**Tuning the lattice parameter a of Ga3CuAs2Te2 (P-4m2) through the share of As replaced by P**

At which share of As replaced by P does the lattice parameter a of Ga3CuAs2Te2 (P-4m2) come to 4.0955 Å, within 0.0040 Å? Calculations with HSE06 in VASP 6.6.1 answer this. No values are stored for settings other than 0, 25, 50, 75 and 100 %.

The first run, at 0 %, gives 4.1131 Å. With the first run at an extreme setting and a result above the target, there is no room to go further out. The search continues with 50 % and obtains 4.0729 Å.

A linear estimate from the previous two runs gives about 22 %. Next comes 25 %, the nearest available setting, with 4.0945 Å. With the target of 4.0955 Å met within the tolerance, the search ends.

All runs from the description above are collected here in the order of execution.

```
share replaced (%),a (Å)
0,4.1131
50,4.0729
25,4.0945
```